## Search over pressure for a prescribed mean nearest-neighbour distance of KLaHf2O6 (Amm2)

Using VASP with PBEsol, we determined which pressure brings the mean nearest-neighbour distance of KLaHf2O6 (Amm2) to 2.1665 Å, allowing a deviation of 0.0006 Å. Runs are available at 0, 2.5, 5 and 7.5 GPa and at no other settings.

We began at 0 GPa, which yields 2.1765 Å. The value obtained so far is too high. Since pressure usually brings the atoms closer together, the next run was made at 2.5 GPa, which gives 2.1714 Å. From the last two runs, a linear estimate puts the target at approximately 4.9 GPa. At 5 GPa, the closest available setting, the value is 2.1665 Å. This meets the target within the tolerance, and the search is therefore complete.